This memo covers a search through 9 crystals that contain oxygen for a longitudinal speed of sound of 5.877 km/s, with a tolerance of 0.020 km/s. I run PET-OMat-S calculations in UPET on one candidate at a time. For each candidate I already have the mean atomic mass:

```json
[
  {"candidate": "VPbO4", "structure": "Cmmm", "mean atomic mass (u)": 54},
  {"candidate": "Ta3WO8", "structure": "Cmmm", "mean atomic mass (u)": 71},
  {"candidate": "SnO2", "structure": "Pbcn", "mean atomic mass (u)": 50},
  {"candidate": "Mg3CdO4", "structure": "Cm", "mean atomic mass (u)": 31},
  {"candidate": "CaWO4", "structure": "I4_1/a", "mean atomic mass (u)": 48},
  {"candidate": "Ir3WO8", "structure": "P2/m", "mean atomic mass (u)": 74},
  {"candidate": "Mg3CdO4", "structure": "P3m1", "mean atomic mass (u)": 31},
  {"candidate": "Co3NiPd2O6", "structure": "C2/m", "mean atomic mass (u)": 45},
  {"candidate": "La2TiGaO6", "structure": "P4/mmm", "mean atomic mass (u)": 49}
]
```

Earlier results for crystals that contain oxygen show that those with a higher mean atomic mass mostly have a lower longitudinal speed of sound. This relation guides the choice among the candidates. The first candidate is La2TiGaO6, with a longitudinal speed of sound of 6.390 km/s. That is too high, so the next candidate should have a higher mean atomic mass. I chose VPbO4, whose mean atomic mass is 54 u. It gives 6.048 km/s. The value lies above the target, which points to a higher mean atomic mass. The next candidate is Ta3WO8, with 71 u, and it yields 5.973 km/s. Since the result is above the target, I picked a crystal with a higher mean atomic mass: Ir3WO8, at 74 u. It gives 5.869 km/s. That is within tolerance of the target, so this is the crystal the search was for.